The aim is a volume per atom of 23.24 Å³ (tolerance 0.06 Å³) for Sn3SeS5 (P3m1), to be reached by varying the strain along [0001] under uniaxial stress. Calculations use PBE+D3(BJ) in GPAW. Runs can be carried out only at -3, -1.5, 0, +1.5 and +3 %, with no intermediate settings.

The search begins at 0 %, with a result of 22.92 Å³. +3 % is chosen next because the value is too low and stretching a crystal usually gives it more volume. This run gives 23.50 Å³. A straight line through the last two runs reaches the target at about +1.7 %. The nearest available setting, +1.5 %, gives 23.21 Å³. The result is close enough to the target of 23.24 Å³, so no further runs are needed.